Goal: find the biaxial strain in the (001) plane at which the density of GaIn2P3 (Cm) reaches 4.79 g/cm³, within 0.01 g/cm³. Calculations with LDA in VASP. Only -1.5, -1, -0.5 and 0 % are open for calculation.

Starting at 0 %: 4.72 g/cm³.
As stretching a crystal usually lowers its density, a value that is too low calls for a step toward -1 %. That run gives 4.79 g/cm³.
The target is met within tolerance after two runs. No further runs.